Our target is a Debye temperature of 705.4 K, within 20.0 K, among 11 crystals that contain gallium. Candidates are calculated one at a time with PET-OMAD-S in UPET.

For reference, the table below lists the mean nearest-neighbour distance of each candidate, taken from earlier calculations.

```
candidate          mean nearest-neighbour distance (Å)
Ga2BP3 (P3m1)                                     2.15
Sc4Al3GaN8 (Pm)                                   2.08
AlGa3SbAs3 (P3m1)                                 2.48
Ga3InSb4 (P-4m2)                                  2.67
GaIr (CsCl type)                                  2.61
Sc5GaP6 (P4/mmm)                                  2.61
LiGaS2 (P-3m1)                                    2.49
GaCuTe2 (I-42d)                                   2.57
Ga6AsP5 (Cm)                                      2.36
GaAlN2 (I-42d)                                    1.91
AlGa2Sb2As (P3m1)                                 2.55
```

In earlier results for crystals that contain gallium, candidates with a larger mean nearest-neighbour distance mostly had a lower Debye temperature, so we let the mean nearest-neighbour distance steer the search. For Ga2BP3, the first candidate, we obtain 490.4 K. This is too low, so we turn to a crystal with a smaller mean nearest-neighbour distance: GaAlN2, whose mean nearest-neighbour distance is 1.91 Å. It gives 707.8 K. The result falls within the tolerance, so this is the crystal the search was after.